**Identification among single layers that contain sulfur of a crystal with a given density of states near the Fermi level**

The aim is to identify, among 8 single layers that contain sulfur, one whose density of states near the Fermi level equals 0.296 states/eV per atom within 0.020 states/eV per atom. Each candidate is calculated separately in the unnamed code using r2SCAN+SOC.

Previous calculations give the following values of the mean nearest-neighbour distance for the candidates.

```
candidate  mean nearest-neighbour distance (Å)
WSn3SeS7                                  2.49
NbMoS4                                    2.43
ReSeS                                     2.42
TaS2                                      2.47
TaSeS                                     2.51
MgSiS3                                    2.36
NbSeS                                     2.52
NbSnS4                                    2.51
```

Among single layers that contain sulfur, earlier results indicate that a larger mean nearest-neighbour distance mostly goes with a higher density of states near the Fermi level. The choice of candidates follows this trend.

Calculated first, WSn3SeS7 gives a density of states near the Fermi level of 0.332 states/eV per atom. That is too high, so the next candidate has a smaller mean nearest-neighbour distance: TaS2, at 2.47 Å. It gives 0.529 states/eV per atom. For TaS2 the value moved in the wrong direction. This indicates that the mean nearest-neighbour distance does not fully determine the result, and the search goes on. With the value too high, ReSeS is chosen next for its smaller mean nearest-neighbour distance of 2.42 Å. The calculation returns 0.294 states/eV per atom. This crystal therefore meets the target of 0.296 states/eV per atom within the tolerance and is the one sought.